For TiW2 (Cmmm), we search for the biaxial strain in the (001) plane that brings the in-plane stress to 3.375 GPa. A result within 0.400 GPa counts as a match. The method is revPBE, and the program is the unnamed code. Only the following settings are possible for the runs: -1.5, -0.75, +0.75 and +1.5 %.

We begin with a run at +0.75 %. It gives 2.297 GPa. The result was too low, so the setting had to change. From physics, more stretching needs more tensile stress. This points to +1.5 %, which gave 4.263 GPa. Between +0.75 % and +1.5 % there is no other setting. The target of 3.375 GPa lies between their results, but neither is within the tolerance. The closest is +1.5 %, with 4.263 GPa. A linear estimate gives about +1.16 %.